For ZnTe (zinc blende), which thickness of a film with (110) faces brings the ionisation energy to 5.13 eV, within 0.01 eV? We calculate it with PBE, using VASP 6.6.1. The atoms sit where a prior PBEsol relaxation put them. The settings we can actually compute are 4.3, 8.6, 12.9 and 17.2 Å, and no others.

At 12.9 Å the result is 5.10 eV.

That is too low. One run does not tell us which way to go, so we try 8.6 Å next and get 5.14 eV.

This is close enough to 5.13 eV, within the tolerance. The search ends after two runs.